At what pressure does FePd (P4/mmm) reach a maximum zone-centre phonon frequency without LO shift of 256.1 cm⁻¹, within 1.0 cm⁻¹? I addressed this with a series of r2SCAN calculations in VASP. Calculations can be carried out only at the following settings: 0, 2.5, 5, 7.5 and 10 GPa.

I started the search at 0 GPa, which gave 247.6 cm⁻¹. My first run, at an end of the range of settings, fell short of the target. With every remaining setting on one side of it, I continued with 5 GPa and obtained 262.8 cm⁻¹. A linear estimate from the last two runs places the target near 2.8 GPa. I therefore ran at 2.5 GPa, the closest setting available, and obtained 255.7 cm⁻¹. With this value inside the tolerance, I stopped the search after three runs in total.